We searched 11 mercury-doped crystals for a substitution energy of 5.4 eV (tolerance 0.2 eV), calculating one candidate after another with r2SCAN+rVV10 in the unnamed code. Previous calculations provide the change in volume per atom for every candidate, listed below.

```
candidate    crystal structure                      defect  change in volume (%)
In2Si2O7                  C2/m  Hg-doped, cell of 33 atoms                   1.1
ScGaInSb3                 I4mm  Hg-doped, cell of 30 atoms                  −0.5
Ba3Zn2Au2P4              P-3m1  Hg-doped, cell of 44 atoms                   0.7
InS                       Pnnm  Hg-doped, cell of 32 atoms                  −2.9
Ga4CdO7                   C2/c  Hg-doped, cell of 24 atoms                   2.1
NbAlO4                    Pbcn  Hg-doped, cell of 48 atoms                   2.9
SrAlGaS4                P4/nbm  Hg-doped, cell of 28 atoms                   0.5
GaCuS2                   I-42d  Hg-doped, cell of 32 atoms                   3.7
Ga3InAs4                  Amm2  Hg-doped, cell of 32 atoms                  −0.3
ScAl2In3N6                P31m  Hg-doped, cell of 36 atoms                   0.4
InAg6Sn                   Pmm2  Hg-doped, cell of 32 atoms                  −0.5
```

Going by earlier results for mercury-doped crystals, candidates with a larger change in volume per atom should mostly have a higher substitution energy, so the choice is made on that basis.

The first candidate is Hg-doped Ga4CdO7, with a substitution energy of 6.3 eV. Above the target, hence a smaller change in volume per atom: Hg-doped In2Si2O7, with 1.1 %, gives 5.3 eV. This crystal matches the target of 5.4 eV, and the search stops.